In this example we search 13 films that contain germanium for one with a work function of 3.95 eV, within 0.04 eV. Each candidate's work function is calculated in turn with PBEsol in the unnamed code.

Earlier calculations give the mean nearest-neighbour distance for every candidate, as shown here.

```
candidate	crystal structure	film	mean nearest-neighbour distance (Å)
MnPdGe(10-10)	P-62m	10.1 Å	2.54
HfTiSiGe(010)	Pm	16.5 Å	2.54
PdGe(010)	Pnma	3.6 Å	2.50
Pt4Si2GeSn(100)	–	7 Å, Sn at the surface	2.43
Cu2GeTeS2(100)	Imm2	5.9 Å	2.27
Sc5GeTe4(100)	I4/m	4.6 Å	2.75
NiPtGe2(010)	P2_1/c	5.9 Å	2.37
Hf3Ge2(100)	P4/mbm	3.5 Å	2.73
CoNiSiGe(010)	P2_1/m	4.9 Å	2.25
Pa3Ge2C4(001)	–	9 Å, Ge at the surface	1.98
YMn2GeC(100)	Cmcm	7.4 Å	2.05
Ge2TeSe(10-10)	–	7 Å, Se at the surface	2.74
Si3GeSnC3(11-20)	R3m	5.0 Å	1.93
```

For films that contain germanium, earlier results suggest that the work function is mostly smaller where the mean nearest-neighbour distance is larger. This is our guide in choosing the next candidate. We start with PdGe(010), whose work function comes out as 4.82 eV. Too high. Following the rule of thumb, we move to a larger mean nearest-neighbour distance and try Sc5GeTe4(100) (2.75 Å), which gives 3.58 eV. The last two results define a straight line that reaches the target at a mean nearest-neighbour distance of about 2.68 Å. Hf3Ge2(100), with 2.73 Å, is the closest of the remaining crystals, and it gives 3.96 eV. This is close enough, so this crystal is our answer after three runs.